For SbAs (R3m), the goal is a surface energy of 0.586 J/m² within 0.004 J/m², and the thickness of a film with (11-20) faces that gives it is sought through r2SCAN calculations in VASP. The available settings were limited to 6.1, 10.1, 14.2 and 18.3 Å.

With the setting at 10.1 Å, the first result is 0.522 J/m². The result lies below the target. To find out which way to move, the next run is made at 14.2 Å, which gives 0.554 J/m². Moving in the right direction but falling short, the search continues at 18.3 Å, which gives 0.588 J/m². With this value inside the tolerance, the search stops after three runs.

The complete set of runs, in the order in which they were made, is given in the table below.

| thickness (Å) | surface energy (J/m²) |
|---|---|
| 10.1 | 0.522 |
| 14.2 | 0.554 |
| 18.3 | 0.588 |